# Identification of a crystal with a specified change in volume per atom among point defects in crystals that contain tungsten

SevenNet-0+D3(BJ) calculations in SevenNet are used to identify, among 13 point defects in crystals that contain tungsten, a crystal whose change in volume per atom equals -0.421 % within 0.100 %. One candidate is calculated at a time.

The distance to the site's neighbours of each candidate, as known from earlier calculations, is listed in the following table.

```
candidate  crystal structure                      defect  mean distance to neighbours (Å)
WMoTe2SeS                 Cm  Sn-doped, cell of 24 atoms                           2.8271
WMo3SeS7                P3m1   P-doped, cell of 48 atoms                           2.4383
W3MoSe4S4                 Cm                    12.5% Cl                           2.5269
W3MoSe6S2               P3m1                    16.7% Br                           2.6076
W3MoSe3S5               P3m1  As-doped, cell of 36 atoms                           2.5355
WTeSe                 P6_3mc  As-doped, cell of 24 atoms                           2.5508
WMoSe2S2                  Pm   V-doped, cell of 24 atoms                           2.4229
W2Se3S                  C2/m                    8.33% Cl                           2.5395
W2Mo2SeS7               P3m1                       25% V                           2.3964
WMoSeS3                 P3m1   I-doped, cell of 24 atoms                           2.7564
W3Se2S4                   Cm                       5% Cl                           2.5144
W4TeS7                  P3m1  Cl-doped, cell of 36 atoms                           2.5263
WMo3S8                 P-6m2                    16.7% Re                           2.4020
```

Among point defects in crystals that contain tungsten, a larger change in volume per atom has mostly been found together with a larger distance to the site's neighbours in earlier work. The selection is guided accordingly.

Calculation of the first candidate, W3Se2S4 with 5% Cl, gives 0.449 %. A smaller distance to the site's neighbours is sought next because the value is too high, and WMo3S8 with 16.7% Re, with a distance to the site's neighbours of 2.4020 Å, gives -1.018 %. Taking a straight line through the preceding two results, a distance to the site's neighbours near 2.4477 Å is predicted. Among the remaining crystals, P-doped WMo3SeS7 (2.4383 Å) is nearest and yields 0.039 %. Linear estimation based on the last two results indicates a distance to the site's neighbours of roughly 2.4225 Å. The candidate nearest to this, V-doped WMoSe2S2 at 2.4229 Å, results in -0.427 %. This crystal is therefore the one sought, and the search was ended after four runs.